Which of 13 crystals of space group P2/m that contain platinum has a transverse speed of sound of 2.70 km/s, within 0.02 km/s? The transverse speed of sound is calculated for one candidate at a time with PET-OMat-S in UPET.

The table lists the volume per atom of every candidate, taken from earlier calculations.

```
candidate     volume per atom (Å³)
Co3Ni4Pt                    11.486
MnFe2Pt3                    14.300
Fe2CoPt                     12.738
Mn3Co2Ni4Pt3                12.749
FeCoNiPt                    12.471
Fe2Ni8PdPt                  11.808
FeNiPt2                     13.782
CoNi2Pt3                    13.359
CoNiPt                      12.618
Fe5Ni3Pt2                   12.418
FeNiPdPt                    13.140
Co5Pt                       11.830
PdPtTe2S2                   22.881
```

In earlier results for crystals of space group P2/m that contain platinum, the transverse speed of sound is mostly lower when the volume per atom is larger. This is used to choose the next candidate.

First calculated: CoNi2Pt3, at 2.38 km/s.

The result falls short of the target. Next is a crystal with a smaller volume per atom, Fe2Ni8PdPt (11.808 Å³), which gives 2.82 km/s.

Linear estimate: volume per atom about 12.231 Å³. Nearest remaining candidate: Fe5Ni3Pt2, at 12.418 Å³. Result: 2.73 km/s.

To bring the value down, Fe2CoPt is taken next, with a larger volume per atom of 12.738 Å³. It gives 2.42 km/s.

Too low. The next choice is FeCoNiPt, whose volume per atom is smaller at 12.471 Å³. It yields 2.70 km/s.

The target value 2.70 km/s is met by this crystal, and the search stops.